This entry searches 12 crystals that contain gallium for one with an elastic constant C13 of 51 GPa, within 5 GPa. Candidates are calculated one by one with MACE-MPA-0 in MACE.

From earlier calculations, the candidates have the following values of formation energy.

\begin{tabular}{lrr}
\hline
candidate & structure & formation energy (eV/atom) \\
\hline
GaAg2BiO4 & P-3m1 & -1.01 \\
Ga3B2SbAs3N3 & P31m & -0.01 \\
NaGaSi & P4/nmm & -0.04 \\
GaIn2Sb3 & P3m1 & -0.12 \\
Al2Ga2CoAu & R-3m & -0.31 \\
YGaIn2O6 & P-6m2 & -2.17 \\
GaCuO2 & P4/mmm & -0.95 \\
Mn3Ga2Co6Si & I4/mmm & -0.32 \\
GaInS3 & R32 & -0.48 \\
GaAuGeTe4 & I-4 & -0.19 \\
GaInBi2S6 & P-6m2 & -0.39 \\
GaSb & wurtzite & -0.17 \\
\hline
\end{tabular}

For crystals that contain gallium, earlier results indicate that the elastic constant C13 is mostly lower where the formation energy is higher. The search uses this to decide which candidate to try.

Run 1 is GaAuGeTe4. Its elastic constant C13 comes out as 23 GPa. Below the target. A lower formation energy is needed, so GaInS3 comes next, with -0.48 eV/atom. Its result is 50 GPa. This is the one that was looked for, with the target of 51 GPa met.